# Matching a wanted entropy at 298 K across crystals that contain silicon

Goal: an entropy at 298 K of 26.6 J/(K·mol of atoms), within 0.6 J/(K·mol of atoms), among 14 crystals that contain silicon. Candidates are calculated singly with PBEsol in VASP.

Each candidate comes with its mean atomic mass, which is already known:

| candidate | structure | mean atomic mass (u) |
|---|---|---|
| Ni3IrSi8 | Pm-3m | 49.4 |
| ZrFe2Si2 | I4/mmm | 51.8 |
| TaBeSi | P6_3/mmc | 72.7 |
| WMoSi4 | P4/mmm | 65.4 |
| MoSiGe | I4mm | 65.6 |
| ZrMoSi | Pnma | 71.8 |
| Sr3Ga3Si2GeH3 | R3 | 50.3 |
| HfSiSe | P4/nmm | 95.2 |
| SiGe2Pb | P-4m2 | 95.1 |
| Si3SnC4 | P-43m | 31.4 |
| Si5Sn3 | P-4m2 | 62.1 |
| Li2SiO3 | Cmc2_1 | 15.0 |
| CrSi2 | P6_422 | 36.1 |
| WSiGe | I4mm | 94.9 |

For crystals that contain silicon, earlier results link mean atomic mass and entropy at 298 K: where the mean atomic mass is higher, the entropy at 298 K is mostly higher. This trend guides the choice.

For the first candidate, MoSiGe, the result is 24.2 J/(K·mol of atoms). Below the target: the next choice is ZrMoSi, with a higher mean atomic mass of 71.8 u, giving 25.3 J/(K·mol of atoms). A straight line through the last two results puts the target at a mean atomic mass of about 79.1 u. Of the remaining candidates, TaBeSi comes nearest, at 72.7 u, and gives 21.8 J/(K·mol of atoms). The result for TaBeSi moved away from the target, against the rule of thumb. So the mean atomic mass is not all that counts, and the search goes on. Since the last result is too low, tried WSiGe (a higher mean atomic mass, 94.9 u) and got 26.3 J/(K·mol of atoms). This crystal is the one sought, and the search ends.